The task is to find, among 16 crystals of three elements, one whose volume per atom equals 28.259 Å³ to within 0.800 Å³. Candidates are calculated one after another with r2SCAN+D4, using the unnamed plane-wave code. The table below gives the known mean atomic mass of every candidate.

| candidate | structure | mean atomic mass (u) |
|---|---|---|
| Mg5CdSe6 | P3m1 | 58.98 |
| Cu4SO | P-43m | 50.37 |
| CdSiBi2 | I-42d | 139.61 |
| MgZnO2 | P-3m1 | 30.42 |
| BiSbSe3 | Pnma | 113.53 |
| GaInS2 | P6_3mc | 62.17 |
| Ga2PN | P3m1 | 46.11 |
| ZnIn2O4 | spinel | 51.29 |
| Mg2SeS | I-42d | 39.91 |
| Mg3SeS2 | Cmcm | 36.00 |
| Ga7As6P | R3m | 69.18 |
| ZnCdTe2 | Pmc2_1 | 108.25 |
| AgSi2P3 | Cm | 42.83 |
| GaAlP2 | P3m1 | 39.66 |
| GaCuSe2 | I-42d | 72.80 |
| In2SeS | P-6m2 | 85.17 |

Among crystals of three elements, previous calculations indicate that a higher mean atomic mass usually goes with a larger volume per atom. This trend informs which candidate to examine next.

Beginning with CdSiBi2, the volume per atom is found to be 33.214 Å³. The result exceeds the target, and the search turns to a lower mean atomic mass. The choice is BiSbSe3, at 113.53 u, which yields 28.267 Å³. With this value close to 28.259 Å³, the search has found its crystal after two runs.